Dependence of the band gap of ZnCdGe4O10 (Amm2) on biaxial strain in the (001) plane

A target band gap of 1.13 eV, with a tolerance of 0.01 eV, is set for ZnCdGe4O10 (Amm2). The required biaxial strain in the (001) plane is located by calculations with PBEsol in GPAW 26.7.0. The available settings are limited to -2.4, -1.6, -0.8 and 0 %.

A first run is made at 0 % and gives 0.94 eV. -1.6 % was chosen next and gave 1.06 eV. It was selected because the first run, made at an extreme setting, gave a value that was too low, which leaves only the settings on one side. A straight-line estimate through the last two points gives about -2.53 %. The nearest available setting is -2.4 %, and it yields 1.13 eV. The target of 1.13 eV is thereby met within the tolerance. No further runs are needed.